For Ni3Si (Cu3Au type), we look for the strain along [110] under uniaxial stress that brings the mean nearest-neighbour distance to 2.388 Å, allowing a tolerance of 0.003 Å. Each run is a PBEsol calculation in Quantum ESPRESSO. Only the following settings can be computed: -2.4, -1.6, -0.8 and 0 %.

At -1.6 %, the first calculation yields 2.408 Å.

The result is too high. Physics helps with the next choice here: stretching a crystal usually moves its atoms apart. Following this, we move to -2.4 %, which gives 2.389 Å.

That lies close enough to the target of 2.388 Å, and the search is complete after two runs.